Among 15 crystals that contain calcium, one with a volume per atom of 25.80 Å³ (tolerance 1.00 Å³) is sought. Each candidate is calculated in turn with PBE+D3(BJ) in VASP 6.6.1.

Each candidate's mean atomic mass is known beforehand and given below.

\begin{tabular}{lrr}
\hline
candidate & structure & mean atomic mass (u) \\
\hline
CaLuH2N & P-6m2 & 46 \\
CaCdCl4 & C2/m & 49 \\
CaCdBr4 & P2/m & 79 \\
CaF2 & fluorite & 26 \\
CaCdI4 & P2/m & 110 \\
CaBr2 & rutile & 67 \\
CaMgHN & I4\_1md & 20 \\
CaSi2 & I4/mmm & 32 \\
CaCdI4 & C2/m & 110 \\
CaZnSn2O4 & I4mm & 51 \\
CaHgCl4 & P-4m2 & 64 \\
CaH2O2 & P-3m1 & 15 \\
Ca6GeSnO2 & P4/mmm & 46 \\
CaYH2N & P-6m2 & 29 \\
Ca4AsI5 & I4/mmm & 87 \\
\hline
\end{tabular}

For crystals that contain calcium, earlier results link a higher mean atomic mass mostly to a larger volume per atom. The next candidate is picked accordingly. For CaBr2, tried first, the volume per atom comes out at 33.07 Å³. The result is too high. CaLuH2N, with the lower mean atomic mass of 46 u, follows and gives 19.85 Å³. The last two results, joined by a straight line, point to a mean atomic mass near 55 u. CaZnSn2O4, at 51 u, comes nearest and gives 17.61 Å³. The result for CaZnSn2O4 moved away from the target, against the rule of thumb, so mean atomic mass is not all that counts. The search continues. Being too low, the result points towards a higher mean atomic mass, so CaHgCl4 is tried next. Its mean atomic mass is 64 u, and it yields 25.74 Å³. This is the crystal sought. The search took four runs.